Screening crystals that contain selenium for one particular mean nearest-neighbour distance

Which of 10 crystals that contain selenium has a mean nearest-neighbour distance of 2.694 Å, within 0.010 Å? The mean nearest-neighbour distance is calculated with r2SCAN in the unnamed plane-wave code, one candidate at a time.

The mean atomic mass of each candidate is known in advance, as the table shows:

```
candidate     structure  mean atomic mass (u)
In6Se7           P2_1/m                    96
In8Ge2Sb4SeS       Amm2                   104
ZnHgSeS             R3m                    94
Ge2Sb2Te4Se          Cm                   109
Cd3Te2Se           P3m1                   112
Zn3CdSeS3          P3m1                    60
InAgTeSe           Pmm2                   107
Ag2SeO4            Fddd                    51
PdPt3Se8            R-3                   110
Mg5CdSe6             Cm                    59
```

Earlier results for crystals that contain selenium show a pattern. Those with a higher mean atomic mass mostly have a larger mean nearest-neighbour distance. That helps steer the search.

Starting with ZnHgSeS, we get 2.417 Å. This is below the target. A candidate with a higher mean atomic mass should help, and Cd3Te2Se has one, at 112 u. Its result is 2.746 Å. A linear estimate from the last two results points to a mean atomic mass near 109 u. The closest remaining candidate is Ge2Sb2Te4Se, with 109 u. Its result is 2.758 Å. Against expectation, the result for Ge2Sb2Te4Se drifts away from the target. So the mean atomic mass is only part of the picture. The search carries on. Since the value is too high, the next candidate is In8Ge2Sb4SeS, with a lower mean atomic mass of 104 u. Its result is 2.691 Å. This crystal matches 2.694 Å closely enough. The search is over.